## Finding the pressure that gives AlGaIn2P4 (R3m) the wanted lattice parameter a

At what pressure does the lattice parameter a of AlGaIn2P4 (R3m) come to 3.945 Å (within 0.002 Å)? To find out, we ran LDA calculations in CP2K. The available settings are 0, 1, 2 and 3 GPa, and no others can be run.

We start at 0 GPa and get 3.979 Å. We know that pressure usually shortens the lattice parameters. With the current value too high, that points toward 2 GPa, which comes out at 3.946 Å. This is close enough to the target of 3.945 Å, which ends the search after two runs.